The aim here is to find the strain along [010] under uniaxial stress at which FeOsSb3As (Pm) has a volume per atom of 20.72 Å³, to within 0.04 Å³. The runs were done with PBE in CP2K 2026.2. Bear in mind that we can only look at -3, -1.5, 0, +1.5 and +3 %, since those are the settings for which runs can be done here.

Starting from 0 %, the first result is 20.34 Å³. The value so far is too low. Since stretching a crystal usually gives it more volume, the next setting to try is +3 %, which gives 20.71 Å³. That is close enough to the target of 20.72 Å³, and the search ends.